The question in this part is which of 10 films with (100) faces has an ionisation energy of 5.487 eV, within 0.060 eV, where the ionisation energy is calculated for one candidate at a time with PBE+D3 in VASP 6.6.1. These calculations start from crystal structures which had been relaxed with PBE beforehand.

From earlier calculations, the band gap is available for every candidate, as shown in the following table.

| candidate | crystal structure | film | band gap (eV) |
|---|---|---|---|
| Mg2SnO4(100) | Pbam | 13.0 Å | 1.650 |
| Al2InAs2P(100) | Imm2 | 8.2 Å | 1.238 |
| Si2PbC3(100) | Imm2 | 9.8 Å | 0.195 |
| AlGaInAs3(100) | Imm2 | 8.3 Å | 1.041 |
| SiO2(100) | P4_12_12 | 5.1 Å | 5.564 |
| Al2AsP(100) | P-4m2 | 13.9 Å | 0.901 |
| AlGa2P3(100) | Imm2 | 11.7 Å | 1.247 |
| GaCuS2(100) | Pmn2_1 | 5.7 Å | 1.004 |
| SrI2(100) | Pnma | 12.6 Å | 3.875 |
| Na4AgCl5(100) | Immm | 8.0 Å | 2.528 |

The choice of candidates was guided by earlier results for films with (100) faces, which show that those with a larger band gap mostly have a higher ionisation energy as well.

The first candidate is SrI2(100), whose ionisation energy comes out as 6.307 eV. As this is too high, a crystal with a smaller band gap was needed, so Na4AgCl5(100) (band gap of 2.528 eV) came next and gave 5.636 eV. From a linear estimate based on the last two results, the target lies at a band gap of about 2.229 eV. I therefore chose Mg2SnO4(100), the nearest remaining candidate with 1.650 eV, which gives 6.476 eV. Contrary to the rule of thumb, the result for Mg2SnO4(100) went away from the target, showing that the band gap is not all that counts, and so the search carries on. Because the last result is too high, Si2PbC3(100) was taken next, as its band gap of 0.195 eV is smaller, and the calculation gives 5.031 eV. According to a straight line through the last two results, a band gap of about 0.654 eV should meet the target. The closest of the remaining crystals is Al2AsP(100), with 0.901 eV, which gives 5.434 eV. Since this result lies within the tolerance, this crystal is the one being looked for, and the search was complete after five runs.